## Finding the share of Sc replaced by Y that gives ScInO3 (R3c) the wanted lattice parameter a

We look for the share of Sc replaced by Y that gives ScInO3 (R3c) a lattice parameter a of 5.624 Å, within 0.010 Å. Each run is a PBE calculation in Quantum ESPRESSO 7.5. Pick the setting from this list: 0, 25, 50, 75 and 100 %. Other values cannot be run.

The search starts at 0 %, with a result of 5.454 Å. The result of the first run, at an end setting, is too low. This leaves settings on one side only. So 50 % is the next choice. It gives 5.569 Å. From the last two runs, a straight line points to about 74 %. We use 75 %, the nearest available setting. The result is 5.626 Å. That meets the target of 5.624 Å. No more runs are needed.